### On the share of Bi replaced by Sb at which NiBi (NiAs type) attains a set density of states near the Fermi level

Target: a density of states near the Fermi level of 0.586 states/eV per atom for NiBi (NiAs type), within 0.005 states/eV per atom, reached by adjusting the share of Bi replaced by Sb. Each run is a PBEsol calculation in VASP 6.6.1. Runs can be performed at the following settings only: 0, 16.7, 50, 83.3 and 100 %.

The first run is made at 100 %. Result: 0.524 states/eV per atom. An extreme setting was used first and produced a result below the target. Only one side of the range is left to search. 83.3 % gave 0.547 states/eV per atom.

A straight line through the two latest results meets the target at about 55 %. The setting 50 % is taken as nearest and gives 0.589 states/eV per atom. With this, the target of 0.586 states/eV per atom is matched within the tolerance. The search ends here.